### Share of Ti replaced by Ta required for a target mean nearest-neighbour distance in Ti2ZnSi (Pmmm)

At which share of Ti replaced by Ta does the mean nearest-neighbour distance of Ti2ZnSi (Pmmm) reach 2.7319 Å, within 0.0020 Å? This is answered with AM05 calculations in SIESTA. Runs are available only at 0, 25, 50, 75 and 100 %.

Starting at 75 %, the calculation gives 2.7364 Å. The result exceeds the target, but one point does not fix the direction. Second run at 50 %: 2.7313 Å. This is within tolerance. The search ends. Interpolation between runs puts exactly 2.7319 Å at about 52.9 %.